# Tuning the transverse speed of sound of YScGaN3 (P3m1) through the biaxial strain in the (0001) plane

Which biaxial strain in the (0001) plane puts the transverse speed of sound of YScGaN3 (P3m1) at 3.858 km/s, allowing 0.020 km/s either way? Runs with PBEsol in Quantum ESPRESSO provide the answer. Runs were possible at a fixed set of values, namely -2.25, -1.5, -0.75 and 0 %.

We start at 0 %. The result is 3.718 km/s. Starting at one end of the range gave a value below the target. The search can now only go in one direction. It continues with -1.5 %. The result there is 3.984 km/s. The last two runs define a straight line. It hits the target at roughly -0.79 %. At -0.75 %, the nearest setting, the value is 3.860 km/s. That counts as a match for 3.858 km/s. The search stops after three runs.